## Progress on finding the biaxial strain in the (0001) plane that gives W2Mo2Se3S5 (P3m1) the wanted density

Our aim was to locate the biaxial strain in the (0001) plane at which W2Mo2Se3S5 (P3m1) has a density of 6.399 g/cm³, allowing a deviation of 0.020 g/cm³, and we did this through a series of rVV10 calculations in the unnamed plane-wave code. The calculations could only be carried out at 0, +1.2, +2.4 and +3.6 %, so the answer has to be read from these settings.

The first run, at +1.2 %, gave 6.642 g/cm³. The value obtained so far was too high, and since stretching a crystal usually lowers its density, the search moved to +2.4 %, which gave 6.527 g/cm³. Drawing a straight line through the two most recent results puts the target near +3.7 %. We therefore chose +3.6 %, which is as close as the settings allow, and found 6.412 g/cm³. The result matches the target of 6.399 g/cm³ within the tolerance, and with three runs made the search was finished.